Goal: a band gap of 2.258 eV (within 0.008 eV) for MgSiN2 (P3m1), to be reached by adjusting the biaxial strain in the (0001) plane. All runs used mBJ in VASP 6.6.1. Before these runs, the structures had been relaxed using PBE. Runs were possible only at 0, +0.5, +1 and +1.5 %.

The series began at 0 %, with a result of 2.312 eV. The first run had used a setting at one end of the range, and its result was too high. Only settings on one side were left, so +1 % came next. It gave 2.201 eV.

A straight line through the last two runs reached the target at about +0.49 %. The nearest available setting was +0.5 %, which gave 2.257 eV. That met the target within the tolerance. The search was closed after three runs.